The question is which of these 10 crystals that contain arsenic has a shear modulus of 41.6 GPa, within 2.0 GPa. The shear modulus is calculated with MACE-MPA-0 in MACE, one candidate at a time. For each candidate, the volume per atom from earlier calculations is as follows.

| candidate | structure | volume per atom (Å³) |
|---|---|---|
| HgAs2O6 | P-31m | 12.11 |
| RbPb2AsBr2 | P-6m2 | 35.30 |
| In4As3P | Pc | 28.85 |
| BaCo2AsPO8 | R3 | 13.39 |
| B2AsPO8 | I-4 | 11.72 |
| Cs4Si2As3P | Cm | 34.99 |
| Al2AsP | P-4m2 | 21.94 |
| Ta5NbAs2P4 | Cm | 16.14 |
| Ga3SbAsP | Imm2 | 24.56 |
| Th2AsIO2 | P4mm | 21.09 |

In earlier results for crystals that contain arsenic, the volume per atom and the shear modulus mostly move in opposite directions. A larger volume per atom therefore points to a lower shear modulus, and that guides the choice. Starting with Cs4Si2As3P, the calculated shear modulus is 8.4 GPa. Since the value falls short, a candidate with a smaller volume per atom comes next. That is Ga3SbAsP (24.56 Å³), which gives 32.1 GPa. Drawing a straight line through the last two results gives a volume per atom of roughly 20.38 Å³. The closest remaining match is Th2AsIO2 at 21.09 Å³, with a result of 49.4 GPa. From the last two results, the linear estimate is a volume per atom of about 22.65 Å³. Among those left, Al2AsP is nearest with 21.94 Å³. It gives 40.9 GPa. That result is within the tolerance of the target, so this is the crystal the search was after.